**Finding the pressure that gives BiSbSe3 (Cm) the wanted lattice parameter c**

Task: find the pressure at which the lattice parameter c of BiSbSe3 (Cm) reaches 8.60 Å, within 0.03 Å. We answer this with PBE+D3(BJ) calculations in VASP. You can run the calculation at 0, 1.5, 3, 4.5 and 6 GPa, but at no other setting.

We start at 0 GPa. The result is 9.17 Å. So far the result is too high. We use a known fact here: pressure usually shortens the lattice parameters. This points to 1.5 GPa, which gives 8.93 Å. We draw a straight line through the last two results. It meets the target at about 3.6 GPa. We run at 3 GPa, the closest setting we have, and get 8.79 Å. A straight line through the last two runs reaches the target at about 5.0 GPa. The nearest available setting is 4.5 GPa. It gives 8.68 Å. A straight line through the last two points crosses the target near 5.6 GPa. The closest setting we can run is 6 GPa. It gives 8.60 Å. The result is within the tolerance. The search is done.